We want the biaxial strain in the (001) plane at which ZrHfSi2Ge4O16 (C2/m) has a band gap of 1.80 eV, within 0.01 eV. To find it, runs are made with PBEsol in Quantum ESPRESSO 7.5. The choice of settings is limited to -2.25, -1.5, -0.75 and 0 %, and no further values can be calculated.

A first calculation at 0 % yields 1.75 eV. With the first run already at an end of the range and its value too low, there was just one direction left to go. Moving that way to −1.5 % gave 1.85 eV. A linear estimate from the last two runs puts the target at roughly −0.75 %. We therefore run at −0.75 %, the closest available setting, and obtain 1.80 eV. That is close enough to the target to count, and the search ends here.